Pressure as a control parameter for the change in volume per atom of CoGe (P2_13)

Calculations at the PBE level with GPAW were used to find the pressure for which the change in volume per atom of CoGe (P2_13) equals −5.32 % to within 0.30 %. The available settings are restricted to 5, 10, 15 and 20 GPa.

The first calculation, performed at 20 GPa, yielded −9.07 %.

The first run was performed at an end of the range of settings and fell short of the target. The remaining candidates therefore lay on one side only, and the calculation was repeated with 10 GPa, giving −5.22 %.

This result agrees with the target within the tolerance, so that no further runs were required.